Matching a target volume per atom in Al4CuIrRu2 (Pmmm) through the biaxial strain in the (100) plane

Here the goal is a volume per atom of 13.69 Å³ for Al4CuIrRu2 (Pmmm), within 0.02 Å³, and the setting to vary is biaxial strain in the (100) plane. All runs use SevenNet-l3i5 in SevenNet 0.13.0. As for the grid, it covers 0, +0.75, +1.5 and +2.25 % and nothing in between, since no other settings could be run.

Starting at +0.75 %, the result is 13.48 Å³. So far the result is too low, and stretching a crystal usually gives it more volume. That points to +1.5 %, and running it gave 13.58 Å³. Based on a straight line through the previous two runs, about +2.32 % should do it. Running at +2.25 %, the nearest option, gives 13.69 Å³. Close enough: the result is within tolerance, and three runs were needed in total.